The task was to find the share of Sb replaced by As that brought the longitudinal speed of sound of Al3GaSb4 (Pm) to 5.716 km/s, within 0.050 km/s. Calculations were done with r2SCAN in VASP. The search was limited to the settings for which runs were possible, namely 0, 25, 50, 75 and 100 %.

At 0 %, the first result was 4.675 km/s. With the first run at one end of the range and its value too low, the remaining settings all lay on one side. We ran 50 % next and obtained 5.113 km/s. Moving further in the same direction, we ran at 100 % and obtained 5.744 km/s. This was within the tolerance, and the search ended after three runs. Interpolating between runs, exactly 5.716 km/s would have been reached at about 97.8 %.